This search determines the strain along [110] under uniaxial stress that gives ZrO2 (P4_2/nmc) a density of 5.92 g/cm³ within 0.01 g/cm³. Each run is a PET-MAD-S 1.6 calculation in UPET. No runs can be made at settings other than 0, +1, +2 and +3 %.

A first run at 0 % yields 6.03 g/cm³.
The value so far is too high. Since stretching a crystal usually lowers its density, the next setting is +2 %, which gives 5.96 g/cm³.
A straight line through the last two runs reaches the target at about +3.1 %. The nearest available setting is +3 %, which gives 5.92 g/cm³.
This run is within the tolerance. No further settings are tried.